Among 10 crystals of four elements, we looked for a crystal whose elastic constant C11 came to 352 GPa, to within 3 GPa, running SevenNet-l3i5 in SevenNet for one candidate at a time.

Earlier calculations had already given us the mean nearest-neighbour distance of all the candidates. They are listed here.

| candidate | structure | mean nearest-neighbour distance (Å) |
|---|---|---|
| SrCaFe2O6 | P4/mmm | 2.090 |
| ZrTiMn2O6 | R3 | 2.011 |
| Li2NbVO6 | R-3 | 1.932 |
| MnCoNiGe | F-43m | 2.493 |
| LaAlPbO4 | I4mm | 2.118 |
| GaHgSbTe | R3m | 2.721 |
| ZrHfFe2Si2 | P-62m | 2.500 |
| TiAl5CoW | P4/mmm | 2.660 |
| AlGaIn2O4 | P-3m1 | 2.070 |
| YNbSi2O8 | I-4 | 1.752 |

Earlier work on crystals of four elements had shown that a larger mean nearest-neighbour distance mostly meant a lower elastic constant C11, so we chose accordingly.

The first candidate was SrCaFe2O6, and its elastic constant C11 came out as 201 GPa. With the result below the target, we chose YNbSi2O8, which had a smaller mean nearest-neighbour distance at 1.752 Å, and got 352 GPa. This was the crystal we wanted, so we stopped there.